The question is which of 10 crystals that contain strontium has a refractive index at 589 nm with excitons of 1.875 to within 0.020. The refractive index at 589 nm with excitons is obtained candidate by candidate from G0W0+BSE calculations in VASP 6.6.1. All structures had been relaxed with r2SCAN before the properties were calculated with a different method. The table below gives the mean atomic mass of each candidate, which is already known.

```
candidate  structure  mean atomic mass (u)
SrZrO3        I4/mcm                  45.4
SrWO4         I4_1/a                  55.9
SrO2            Cmcm                  39.9
SrTiO3           R3c                  36.7
Sr2TaAlO6      Fm-3m                  47.9
BaSrZr2O6      I-42m                  50.3
Sr2ZrTiO6     P4/mmm                  41.0
Sr3HfSnO7       I4mm                  56.0
SrHfO3        I4/mcm                  62.8
SrTiO3        I4/mcm                  36.7
```

Earlier results for crystals that contain strontium show that those with a higher mean atomic mass mostly have a lower refractive index at 589 nm with excitons, and we use this to guide the choice of the next candidate. For the first candidate, Sr2TaAlO6, the calculation gives 2.027. The result is too high, so we pick SrWO4, which has a higher mean atomic mass of 55.9 u. Its calculation gives 1.873. This is the crystal we were looking for, so the search ends here after two runs.